The biaxial strain in the (100) plane at which the minimum direct gap of Zn5CdS6 (Cm) reaches 1.743 eV, within 0.009 eV, was determined from PBE calculations performed with VASP 6.6.1. The search is limited to the values 0, +0.8, +1.6 and +2.4 %, at which calculations can be performed.

A value of 1.770 eV resulted from the initial run at 0 %. The first run sat at the edge of the available settings and exceeded the target. The search therefore moved inward to +1.6 %, where the result was 1.669 eV. A linear estimate based on the last two results places the target near +0.43 %. The closest available setting is +0.8 %, at which 1.744 eV was obtained. The target of 1.743 eV is thus met within the tolerance, and the search was concluded after three runs.